## Finding the strain along [0001] under uniaxial stress that gives GeC (P6_3/mmc) a target minimum direct gap

Search over strain along [0001] under uniaxial stress for GeC (P6_3/mmc), target minimum direct gap 1.059 eV within 0.010 eV, using HSEsol in VASP 6.6.1. Before these runs, each structure was relaxed with r2SCAN+rVV10. Only -3.6, -2.4, -1.2 and 0 % are available as settings.

First run at −2.4 %: 0.974 eV.

Too low, and the direction is not yet known, so a second run at −1.2 %: 1.054 eV. This is within tolerance, and the search ends after two runs.